Using PET-OMat-S in UPET 0.3.1, we look for the pressure at which SnGeSiC (Pmm2) has a lattice parameter a of 3.06 Å, give or take 0.01 Å. The settings we can compute are limited to 0, 5, 10 and 20 GPa.

At 0 GPa, the first run gives 3.20 Å. So far the result is too high. We know that pressure usually shortens the lattice parameters, and that points the search toward 5 GPa. The run with 5 GPa gave 3.17 Å. Drawing a straight line through the last two results puts the target at about 23.3 GPa. We run at 20 GPa, the closest setting available, and get 3.06 Å. That is inside the tolerance for a target of 3.06 Å, so we stop after three runs.